At which biaxial strain in the (11-20) plane does the density of AgBiSe2 (R-3m) reach 8.261 g/cm³, within 0.020 g/cm³? We answer this with PBEsol calculations in CP2K. Runs are possible only at -2.4, -1.2, 0, +1.2 and +2.4 %, so the answer is limited to these settings.

A first run at 0 % yields 8.066 g/cm³.

The current result is too low, and stretching a crystal usually lowers its density. The search accordingly continues with -2.4 % and obtains 8.261 g/cm³.

This is within the tolerance, so the search stops here.